Maximum atomic spin moment among crystals that contain chromium

Exercise: which of 13 crystals that contain chromium has a maximum atomic spin moment of 2.436 μB, within 0.070 μB? The maximum atomic spin moment is calculated one candidate at a time with PBE in CP2K. The table lists the mean nearest-neighbour distance of every candidate, taken from earlier calculations.

| candidate | mean nearest-neighbour distance (Å) |
|---|---|
| CrAgSe2 (R3m) | 2.560 |
| NaLiCr2F8 (Immm) | 1.956 |
| Cr2CdSe4 (spinel) | 2.579 |
| CrMoC2 (P4/mmm) | 2.116 |
| HfCrN2 (P-3m1) | 2.180 |
| K2MgCrF6 (I4/mmm) | 2.169 |
| Cr2MoO9 (Cmmm) | 1.825 |
| Ti3Cr2N5 (C2/m) | 2.068 |
| CrAgS2 (R3m) | 2.416 |
| ZnCr2Se4 (spinel) | 2.511 |
| TiCrCoNiSb2 (R3m) | 2.505 |
| Ta2CrN3 (P-62m) | 2.001 |
| NbCrCN (P4/mmm) | 2.141 |

The choice is guided by a trend seen in earlier results for crystals that contain chromium: a larger mean nearest-neighbour distance mostly comes with a larger maximum atomic spin moment.

The first candidate is NbCrCN. Its maximum atomic spin moment comes out as 2.931 μB.

The value exceeds the target, so the choice moves to a smaller mean nearest-neighbour distance. Ta2CrN3 (2.001 Å) gives 1.920 μB.

A linear estimate based on the last two runs points to a mean nearest-neighbour distance of about 2.072 Å. Ti3Cr2N5, at 2.068 Å, is the nearest remaining choice and gives 2.667 μB.

After three runs, the interval for mean nearest-neighbour distance has narrowed to 2.001 Å to 2.068 Å. This follows from the results and from the rule used to choose each candidate. Since no untried candidate lies in the interval, no further run is made. The closest value found was 2.667 μB, obtained for Ti3Cr2N5.